The biaxial strain in the (001) plane at which the lattice thermal conductivity at 300 K of CaTe (rock salt) reaches 9.67 W/(m K), within 0.20 W/(m K), is determined from PET-OMat-S calculations performed with UPET 0.3.1. No settings other than -3.6, -2.4, -1.2 and 0 % were available for the calculations.

An initial run at -2.4 % yields 11.31 W/(m K). A value above the target is obtained, so a second point is required to establish the trend. At -3.6 %, 13.13 W/(m K) results. The target is estimated at roughly -1.3 % by a straight line through the last two points. The calculation is performed at the nearest available setting, -1.2 %, giving 9.60 W/(m K). With this value, the target of 9.67 W/(m K) is reached within the tolerance after three runs, and the search was stopped.